## CdSn3O4 (single layer): the strain along the line at right angles to a shortest lattice vector under uniaxial stress required for a specified mean nearest-neighbour distance

To locate the strain along the line at right angles to a shortest lattice vector under uniaxial stress giving a mean nearest-neighbour distance of 2.2045 Å (within 0.0007 Å) for CdSn3O4 (single layer), a series of PBEsol calculations was run in VASP. The grid of settings comprised -2, -1, 0, +1 and +2 % only.

A first calculation was made at +2 % and gave 2.2134 Å.
Because stretching a crystal usually moves its atoms apart, and the result up to that point was too high, +1 % was chosen next. It gave 2.2097 Å.
From the last two points, a linear estimate put the target at roughly −0.4 %. The closest setting, 0 %, was used next and gave 2.2060 Å.
The target had not yet been reached, although the last step went the right way, so the next run was made at −2 %, with the result 2.1992 Å.
Since the results at −2 % and 0 % bracketed the target, −1 % was chosen next and gave 2.2025 Å.
The settings −1 % and 0 % are neighbours, and the target of 2.2045 Å lay between their results. Neither result fell within the tolerance, so the search ended without a match. The closest was 0 % at 2.2060 Å. A linear estimate between the two put the target near −0.4 %.